## Tl6SiGeF14 (Cmmm): lattice parameter b as controlled by pressure

Using PBEsol in VASP 6.6.1, the pressure was adjusted from run to run to bring the lattice parameter b of Tl6SiGeF14 (Cmmm) to 10.994 Å, within 0.030 Å. The available settings are limited to 0, 1.5, 3, 4.5 and 6 GPa.

The search begins at 0 GPa, which yields 11.183 Å.

The current value is too high, and pressure usually shortens the lattice parameters. The search therefore continued with 3 GPa, which produced 10.873 Å.

Drawing a straight line through the last two results puts the target near 1.8 GPa. At 1.5 GPa, the nearest setting available, the value is 11.011 Å.

That lies close enough to 10.994 Å, and the search stops after three runs.

Each run mentioned above appears in the table that follows, listed in the order in which it was carried out.

| pressure (GPa) | b (Å) |
|---|---|
| 0 | 11.183 |
| 3 | 10.873 |
| 1.5 | 11.011 |